To find out which share of Pd replaced by Cu gives Pd (fcc) a volume per atom of 13.77 Å³, within 0.20 Å³, we carry out a series of PBE calculations in VASP. Calculations are available only at the following settings: 0, 25, 50, 75 and 100 %.

At 100 %, the first run gives 11.99 Å³. The opening run was placed at the edge of the range of settings. Its result fell short of the target, which leaves only the settings on one side to explore. Moving to 50 % gives 13.71 Å³. That is close enough to the target of 13.77 Å³, and the search stops.